For Nb2VN3 (P-6m2), the question is which pressure gives a lattice parameter c of 8.31 Å, within 0.01 Å. Calculations with PET-OMAD-S, run in UPET 0.3.1, are used to answer it. The data set covers the settings 0, 4, 8 and 16 GPa and no others.

We begin at 8 GPa, where the calculation gives 8.28 Å. The value so far is too low. Since pressure usually shortens the lattice parameters, the next setting to try is 0 GPa, which gives 8.34 Å. A straight line through the last two runs reaches the target at about 4.0 GPa. The nearest available setting is 4 GPa, which gives 8.31 Å. The value is within the tolerance, which completes the search after three runs.